Among 11 films that contain barium, a crystal with a density of states near the Fermi level of 0.96 states/eV per atom, within 0.03 states/eV per atom, is sought. Calculations with PBEsol in GPAW 26.7.0 are carried out for one candidate after another. Earlier calculations provide the mean nearest-neighbour distance of every candidate. The values are shown below.

```
candidate	crystal structure	film	mean nearest-neighbour distance (Å)
BaPd2As2(100)	I4/mmm	4.5 Å	2.59
BaSi(001)	Cmcm	4.1 Å	2.81
BaCa2Si6(11-20)	–	12 Å, Ba at the surface	2.59
BaSi2(11-20)	P-3m1	6.1 Å	2.75
Ba6SiGe3Pb2(010)	–	8 Å, Pb at the surface	3.00
BaGe2(110)	I4_1/amd	8.4 Å	2.75
Ba3Sr(110)	Fm-3m	13.7 Å	4.12
Ba3Y2Si10(11-20)	–	10 Å, Y at the surface	2.69
Ba6SiGe3Sb2(010)	–	8 Å, Sb at the surface	3.00
BaZn2Sn2(100)	P4/nmm	7.1 Å	2.88
Ba2SiGe(010)	Amm2	10.0 Å	2.90
```

The choice was guided by earlier results for films that contain barium, in which the density of states near the Fermi level is mostly higher where the mean nearest-neighbour distance is larger.

For the first candidate, BaZn2Sn2(100), a value of 0.42 states/eV per atom is found. Since the value is too low, a candidate with a larger mean nearest-neighbour distance is chosen. Ba6SiGe3Pb2(010) (3.00 Å) gives 0.95 states/eV per atom. The target 0.96 states/eV per atom is thereby met, so this crystal was taken as the one looked for.